We search 13 sheets that contain molybdenum for an ionisation energy of 6.2 eV, within 0.1 eV, running LDA in SIESTA 5.4.2 for one candidate at a time.

For each candidate, the mean nearest-neighbour distance from earlier calculations is listed here.

```
candidate,form,mean nearest-neighbour distance (Å)
ZrMo2O8,single layer,1.78
WMoS4,3 layers,2.39
WMoSe4,3 layers,2.53
MoTe4Br,2 layers,2.77
W2MoTe6,single layer,2.72
NbReMo2S8,single layer,2.38
MoSe2,5 layers,2.53
WMoSe2S2,single layer,2.43
Mo2SeS3,2 layers,2.41
Mo2Se3S,2 layers,2.46
W2MoSe6,single layer,2.53
MoS2,4 layers,2.39
MoTe2,single layer,2.72
```

We choose candidates with one rule in mind: in earlier results for sheets that contain molybdenum, those with a larger mean nearest-neighbour distance mostly had a lower ionisation energy.

The first candidate is WMoSe2S2, with an ionisation energy of 5.7 eV.

That's too low, so next is a crystal with a smaller mean nearest-neighbour distance: NbReMo2S8, at 2.38 Å. It gives 6.1 eV.

This is the crystal we were looking for, so the search ends here.